The question is which of 15 crystals of three elements has a maximum zone-centre phonon frequency without LO shift equal to 573 cm⁻¹ to within 20 cm⁻¹. Candidates are calculated one after another with PBEsol, using the unnamed plane-wave code.

For each candidate, the volume per atom from earlier calculations is as follows.

| candidate | structure | volume per atom (Å³) |
|---|---|---|
| Zn3GaN | Pm-3m | 14.02 |
| Cu2PS4 | I-42m | 18.59 |
| CrMo3N4 | P-6m2 | 9.33 |
| Al3InSb4 | Amm2 | 30.43 |
| MgGeN2 | I-42d | 11.77 |
| Pd3PtSi8 | Pm-3m | 15.88 |
| AuPtSn8 | C222 | 24.19 |
| Ca3ZnO4 | P4/mmm | 12.65 |
| ZrMoN2 | P4/nmm | 10.79 |
| Be2PtRu | P4/mmm | 10.80 |
| Al3InSe4 | Pm-3m | 21.08 |
| SrCuN | P6_3/mmc | 14.72 |
| CoCuSn4 | P4/mmm | 20.25 |
| GaIn4As5 | R3m | 27.10 |
| GeSn3O8 | C2/m | 11.45 |

Among crystals of three elements, a larger volume per atom has mostly gone with a lower maximum zone-centre phonon frequency without LO shift in earlier results. The next candidate is chosen on this basis.

The search begins with SrCuN, which gives 277 cm⁻¹.

Since the value falls short of the target, the search moves to a smaller volume per atom. CrMo3N4, at 9.33 Å³, gives 635 cm⁻¹.

Joining the last two results by a straight line gives a volume per atom of about 10.26 Å³ for the target. The closest candidate left is ZrMoN2, at 10.79 Å³, which yields 572 cm⁻¹.

With 572 cm⁻¹, ZrMoN2 fulfils the condition, and the search ends after three runs.